Which of 12 crystals that contain sodium has a band gap of 4.1 eV, within 0.2 eV? The band gap is calculated with PBE+D3(BJ) in Quantum ESPRESSO 7.5, one candidate at a time. Candidates with their known mean atomic mass:

| candidate | mean atomic mass (u) |
|---|---|
| RbNaBr2O8 (R3m) | 33.02 |
| Na2MgF4 (I4/mmm) | 20.90 |
| NaH4C3N3O4 (P-1) | 11.27 |
| NaHg3O2 (Pmma) | 109.46 |
| NaAlBr4 (Cmmm) | 61.60 |
| NaBH8O7 (P-1) | 9.05 |
| NaAuICl (Pmm2) | 95.58 |
| KNaHgTe2 (P-4m2) | 103.58 |
| Na2SnH6O6 (R-3) | 17.78 |
| NaGa2AgBr8 (Amm2) | 75.79 |
| NaI (rock salt) | 74.95 |
| NaSbTe2 (P4/mmm) | 99.99 |

Earlier results for crystals that contain sodium show that those with a higher mean atomic mass mostly have a smaller band gap. This guides the choice.

RbNaBr2O8 comes first and yields 2.2 eV.

The result is too low. NaBH8O7, with the lower mean atomic mass of 9.05 u, follows and gives 4.0 eV.

So this crystal is the one sought.